# Screening hafnium-doped crystals for a specified substitution energy

With SevenNet-l3i5 in SevenNet 0.13.0, 13 hafnium-doped crystals are calculated one at a time until a substitution energy within 0.1 eV of 2.5 eV is found.

Values of distance to the site's neighbours from earlier calculations are given for all candidates in the table below.

```
candidate	crystal structure	defect	mean distance to neighbours (Å)
LaAlO3	R-3c	Hf-doped, cell of 40 atoms	2.6209
YZrN2	R-3m	Hf-doped, cell of 28 atoms	2.2679
TiSi2	Fddd	Hf-doped, cell of 36 atoms	2.7372
Ti3NbSi8	Cm	Hf-doped, cell of 24 atoms	2.7410
SrAg2	Imma	Hf-doped, cell of 24 atoms	3.4883
Zr3TiO8	I-42m	Hf-doped, cell of 24 atoms	2.0366
TiCr2	cubic Laves	Hf-doped, cell of 24 atoms	2.9205
LaYAl2O6	R32	Hf-doped, cell of 40 atoms	2.1785
ZrO2	P2_1/c	Hf-doped, cell of 24 atoms	2.1632
Zr4Co7Si6	Im-3m	Hf-doped, cell of 34 atoms	2.7540
ScTaB4	Pmmm	Hf-doped, cell of 24 atoms	2.4880
LiTiO2	I4_1/amd	Hf-doped, cell of 32 atoms	2.0863
NbW2CN2	P3m1	Hf-doped, cell of 24 atoms	2.2971
```

Within hafnium-doped crystals, the distance to the site's neighbours and the substitution energy have so far tended to rise together, those with a larger distance to the site's neighbours mostly having a higher substitution energy. This informs the selection.

1. The first candidate is Hf-doped LiTiO2, and its substitution energy comes out at -0.4 eV.
2. This is too low, so a crystal with a larger distance to the site's neighbours is taken next: Hf-doped TiCr2, with 2.9205 Å. It gives 0.1 eV.
3. Since the value lies below the target, Hf-doped SrAg2 is chosen for its larger distance to the site's neighbours of 3.4883 Å. Its result is 2.6 eV.

The result matches the target of 2.5 eV, so this crystal is the one looked for, found after three runs.